Solution: a crystal among crystals of space group Pm with a set shear modulus

Problem: find a crystal among 12 crystals of space group Pm with a shear modulus of 59 GPa, within 3 GPa. Method: calculate the shear modulus with PET-OMat-S in UPET 0.3.1, candidate by candidate.

The volume per atom of the candidates, from earlier calculations, is as follows.

| candidate | volume per atom (Å³) |
|---|---|
| Al4In4P3N5 | 16.65 |
| CoNiRhRu | 12.61 |
| Sc3GaIn2N6 | 11.80 |
| Y3Sc3FeSbP | 22.78 |
| Ti2V2PdSi3 | 14.70 |
| Cd3Pt3SnSb | 21.23 |
| AlGa5SbAs5 | 24.84 |
| Pt8Si3Ge | 15.28 |
| CoIrW2Mo4 | 15.15 |
| Y4Sc2InBN8 | 14.15 |
| Hf3Ti2WN6 | 10.78 |
| Ni2Pd4SiGe2 | 14.23 |

For crystals of space group Pm, earlier results show that volume per atom and shear modulus mostly move in opposite directions: a larger volume per atom usually means a lower shear modulus. The choice follows from this.

The search starts with Y3Sc3FeSbP, which gives 36 GPa. Since the value is too low, we choose Cd3Pt3SnSb, whose volume per atom is smaller, at 21.23 Å³. Its result is 19 GPa. Contrary to expectation, the result for Cd3Pt3SnSb lies further from the target. The volume per atom is only a rough guide, and we continue. To bring the value up, we pick a crystal whose volume per atom is smaller: Pt8Si3Ge, at 15.28 Å³. The result is 39 GPa. The value falls short of the target, which points to a crystal with a smaller volume per atom. CoNiRhRu has 12.61 Å³, and its calculation gives 105 GPa. A linear estimate based on the last two results points to a volume per atom of about 14.47 Å³. We take Ti2V2PdSi3, whose volume per atom of 14.70 Å³ is closest among those left, and get 58 GPa. The search is therefore complete after five runs, and this crystal is the answer.